The question is at which pressure the lattice parameter c of NdYO3 (P3m1) reaches 5.88 Å, within 0.01 Å. This can be answered with calculations using PET-OMat-S in UPET. Only the following settings can be run: 0, 2, 4 and 8 GPa.

The first run, at 0 GPa, gives 6.00 Å. Here it helps to recall that pressure usually shortens the lattice parameters. The value is currently too high, so the next run uses 4 GPa and gives 5.89 Å. That falls within the tolerance around the target, which ends the search.